Which of 13 crystals that contain germanium has a volume per atom of 15.507 Å³, within 0.600 Å³? We calculate the volume per atom for one candidate at a time, with MACE-MPA-0 in MACE 0.3.16. We already know the mean atomic mass for each candidate:

| candidate | structure | mean atomic mass (u) |
|---|---|---|
| W3Si5Ge | Imm2 | 85.0 |
| HfTiGeO6 | P3m1 | 43.9 |
| ZrTiSi3Ge | C2 | 49.3 |
| Si4Ge3Sn3PbC5 | Pm | 59.6 |
| Si5Ge5Pb2 | P3m1 | 76.5 |
| SiGe3O8 | P2/m | 31.2 |
| SiGe2Pb3 | P3m1 | 132.5 |
| GeSnC3 | R3m | 45.5 |
| Pt5IrSiGe2 | Pm | 149.0 |
| Mo10Si3Ge3 | Fmm2 | 78.9 |
| TiTaGe2 | R-3m | 93.5 |
| ZnGa2GeO6 | P-6m2 | 37.3 |
| Co2CuGe2 | Pmma | 65.3 |

For crystals that contain germanium, earlier results link the two properties: when the mean atomic mass is higher, the volume per atom is mostly larger. We choose candidates with this in mind.

We start with GeSnC3. The result is 12.667 Å³.

We need a higher value, so we move to a higher mean atomic mass. Si4Ge3Sn3PbC5 has 59.6 u and gives 17.462 Å³.

We draw a straight line through the last two points. It predicts the target near a mean atomic mass of 53.9 u. The closest remaining candidate is ZrTiSi3Ge (49.3 u). Its result is 15.705 Å³.

This is the crystal we are looking for, so the search ends.